## Tuning the minimum direct gap of Si7SnC8 (R3m) by means of the biaxial strain in the (0001) plane

At what biaxial strain in the (0001) plane does the minimum direct gap of Si7SnC8 (R3m) reach 2.451 eV, to within 0.005 eV? This is answered with a series of GFN1-xTB calculations in tblite. Structural relaxation was carried out separately, using PBE, before the properties were calculated. The permitted settings are fixed at -1, -0.5, 0, +0.5 and +1 %, and no other values can be requested.

The first run, at 0 %, gives 2.507 eV. Since the value is too high and one run gives no sense of direction, −0.5 % is tried next. The result is 2.479 eV. Drawing a straight line through the two most recent points suggests about −1.00 %. The closest setting that can be used is −1 %, yielding 2.449 eV. With this value inside the tolerance, the workflow finishes.